Searching crystals that contain fluorine for a target volume per atom

Which of 12 crystals that contain fluorine has a volume per atom of 10.189 Å³, within 0.400 Å³? To find out, I calculated the volume per atom with LDA in GPAW for one candidate after another. Here are the candidates with their mean atomic mass, which I had before the search.

| candidate | structure | mean atomic mass (u) |
|---|---|---|
| Cu2NF | P-4m2 | 40 |
| K2HfWF12 | Cmmm | 42 |
| SrF2 | fluorite | 42 |
| Li4ClF3 | Pm-3m | 15 |
| SnF4 | I4/mmm | 39 |
| K2WGeF12 | Cmmm | 35 |
| Cs2TlFeF6 | Fm-3m | 64 |
| AgF | rock salt | 63 |
| BaClF | half-Heusler | 64 |
| Li3HF2 | C2/c | 10 |
| CdF2 | fluorite | 50 |
| ZrClF | P6_3/mmc | 49 |

Earlier results show that, among crystals that contain fluorine, a higher mean atomic mass mostly goes with a larger volume per atom. This guided which candidate I tried next.

1. For the first candidate, Cu2NF, I obtained 10.955 Å³.
2. The result was above the target, so the next run was SnF4, with its lower mean atomic mass of 39 u. It gave 12.180 Å³.
3. SnF4 did not follow the rule of thumb: its result moved away from the target. So the mean atomic mass is only part of the picture, and the search continued. To bring the value down, I turned to a crystal with a lower mean atomic mass. That was K2WGeF12, at 35 u, which gave 14.744 Å³.
4. Against the rule of thumb, K2WGeF12 took the value further from the target. The mean atomic mass evidently does not decide everything, but I continued the search. Since the result was too high, the next candidate needed a lower mean atomic mass. I chose Li4ClF3, with 15 u, and got 10.016 Å³.

The value is close enough to 10.189 Å³, so this crystal is the one I wanted, found after four runs.